The task is to find the pressure at which Ba2SrTi3O9 (Cmmm) has a lattice parameter c of 3.891 Å, to within 0.006 Å, using calculations with PET-MAD-S 1.6 in UPET 0.3.1. Keep in mind that runs are available only at 0, 5, 10 and 20 GPa, so the answer has to be one of these values.

The first calculation, at 0 GPa, yields 3.963 Å. Our current result is too high, and we know that pressure usually shortens the lattice parameters. This tells us which side of the range to search, and the next run, with 5 GPa, gives 3.927 Å. Fitting a straight line through the last two runs, we expect the target at about 10.0 GPa, so the next run is at 10 GPa, the nearest possible setting. It gives 3.894 Å. That is close enough to the target of 3.891 Å, and the search stops after three runs.